## Searching films that contain selenium for a chosen electron affinity

So here's the problem: of 13 films that contain selenium, which one has an electron affinity of 4.397 eV, to within 0.050 eV? We'll compute the electron affinity one candidate at a time, with PBEsol in Quantum ESPRESSO.

So before starting, here is the band gap of each candidate, as found in earlier calculations.

```
candidate           crystal structure                    film  band gap (eV)
Zn3Te2Se(100)                    Imm2                   8.4 Å           1.85
Co2GeSeS2(001)                   P2_1                  16.6 Å           0.15
Mg2ZnHgSe4(010)                    Cm                   8.4 Å           1.79
MgCd4Te2Se3(11-20)                R3m                   6.6 Å           1.60
Zn3Hg3Se4S2(100)                    –  11 Å, S at the surface           0.89
SnPbSeS(11-20)                    R3m                  10.5 Å           0.41
ZnSe(10-10)                  wurtzite                   6.9 Å           1.84
Mg2SeS(11-20)                    R-3m                   9.4 Å           1.07
Mg3ZnSe4(11-20)                  R-3m                   7.6 Å           1.26
Sb4Te3Se3(110)                    P-1                  14.0 Å           0.33
Cd5Se2S3(100)                   I-4m2                   8.4 Å           1.42
Zn2Cd3Se2S3(11-20)                R3m                   8.1 Å           1.71
CdPbSeS(11-20)                    R3m                   8.0 Å           1.54
```

So for films that contain selenium, the earlier results suggest a rule: when the band gap is larger, the electron affinity is mostly smaller. We use that to pick candidates.

For the first run we take Sb4Te3Se3(110) and get 4.536 eV.

Too high. We go to a larger band gap and take Zn3Hg3Se4S2(100), whose band gap is 0.89 eV. That gives 4.787 eV.

The rule of thumb doesn't hold for Zn3Hg3Se4S2(100): the result got further from the target, so other things matter besides the band gap. We're over the target, so the next candidate should have a larger band gap. Cd5Se2S3(100) has 1.42 eV, and it comes out at 4.364 eV.

That meets the target of 4.397 eV within the tolerance, so this crystal is the answer. The search took three runs.